This section determines which strain along [1-100] under uniaxial stress brings the transverse strain of YSc2N3 (P-3m1) to 0.171 % within 0.030 %, using PBE in VASP 6.6.1. Calculations are available only at -1.6, -0.8, +0.8 and +1.6 %.

Beginning at +1.6 %, the calculation returns -0.309 %. So far the value is too low. It is known that a crystal that is stretched in one direction usually shrinks across it. The next run accordingly used -0.8 % and obtained 0.163 %. With this result inside the tolerance, the search is complete.